## Locating a crystal with a set electronic permittivity among crystals of space group Pnma

Calculations with PBE in the unnamed code are made for one candidate at a time to find which of 9 crystals of space group Pnma has an electronic permittivity of 2.523 to within 0.070.

Starting point: band gap per candidate, from earlier calculations.

```
candidate  band gap (eV)
CaF2                7.47
YAlO3               5.65
CdF2                2.80
PbF2                4.42
SrF2                7.00
GeF2                3.84
BaI2                3.53
CaH2                3.01
BaF2                6.95
```

Earlier results for crystals of space group Pnma show that those with a larger band gap mostly have a lower electronic permittivity. This guides the choice of candidates.

The first candidate is CdF2. Its electronic permittivity comes out as 3.044.

The result is too high. GeF2, with a larger band gap (3.84 eV), follows and gives 2.788.

Fitting a straight line to the last two results gives a band gap near 4.92 eV. PbF2, with 4.42 eV, is closest among those left and returns 3.486.

PbF2 deviates from the expected trend: its value moved away from the target. Band gap alone does not determine the outcome. Continuing. Since the result is above target, BaF2 is chosen for its larger band gap of 6.95 eV. It gives 2.519.

The value agrees with 2.523 within tolerance, which identifies this crystal as the one being searched for.